Tuning the mean nearest-neighbour distance of Hf2Be2AlSb (P-6m2) by biaxial strain in the (0001) plane

At what biaxial strain in the (0001) plane does Hf2Be2AlSb (P-6m2) have a mean nearest-neighbour distance of 2.4773 Å, within 0.0030 Å? LDA runs in GPAW 26.7.0 are used to find out. Runs are possible only at -1.6, -0.8, 0, +0.8 and +1.6 %.

Run one: 0 %, giving 2.4491 Å.

So far the result is too low, and stretching a crystal usually moves its atoms apart. That points to +0.8 %, which gives 2.4641 Å.

A straight line through the last two runs reaches the target near +1.50 %. The nearest available setting is +1.6 %, which gives 2.4789 Å.

Close enough to 2.4773 Å. The search stops after three runs.